**The strain along [1-100] under uniaxial stress that gives BaTiO3 (P6_3/mmc) a chosen minimum direct gap**

At what strain along [1-100] under uniaxial stress does the minimum direct gap of BaTiO3 (P6_3/mmc) come to 2.284 eV, within a tolerance of 0.005 eV? Calculations with r2SCAN in the unnamed plane-wave code are used to find out. Calculations for this entry are available only at -2, -1, 0, +1 and +2 %.

The opening run is made at +2 % and comes out at 2.189 eV. The opening run sat at the end of the available range and fell short of the target. Only one direction is left to try, so +1 % follows, with a result of 2.214 eV. A linear estimate from the last two results puts the target near −1.8 %, so the next run is at −2 %, the closest setting available, and gives 2.281 eV. This meets the target of 2.284 eV within the tolerance, and the search is complete.